## Search over pressure for a target minimum optical phonon frequency of AlGaSbAs (P3m1)

For AlGaSbAs (P3m1), the question was at which pressure its minimum optical phonon frequency would equal 28 cm⁻¹, within 1 cm⁻¹. It was answered with PBE calculations run in CP2K 2026.2. The calculations could be set up only at the following settings: 0, 0.5, 1 and 1.5 GPa.

The starting point was 0 GPa, where the value came out as 34 cm⁻¹.

Starting from an extreme setting gave a value that was too high. With every remaining setting on one side, 1 GPa was tried next, and the result was 28 cm⁻¹. The result matched the target of 28 cm⁻¹ within the tolerance, and no further runs were made.